## Finding the strain along [001] under uniaxial stress that gives Mg2SiSnN4 (I-4) a chosen effective hole mass

The goal is to find the strain along [001] under uniaxial stress that gives Mg2SiSnN4 (I-4) an effective hole mass of 1.162 mₑ, within 0.006 mₑ. Calculations with PBE in the unnamed code are used for this. Results can be computed for -1.6, -0.8, 0, +0.8 and +1.6 %, but not for any other setting.

The first calculation is at −1.6 %. The result is 1.050 mₑ.

The first result, taken at the outermost setting, was under the target. The search can only move one way from there, so −0.8 % followed, giving 1.076 mₑ.

I drew a straight line through the last two results. It meets the target at about +1.85 %. The nearest setting is +1.6 %, which gives 1.165 mₑ.

The result matches 1.162 mₑ within the tolerance. So the search stops after three runs.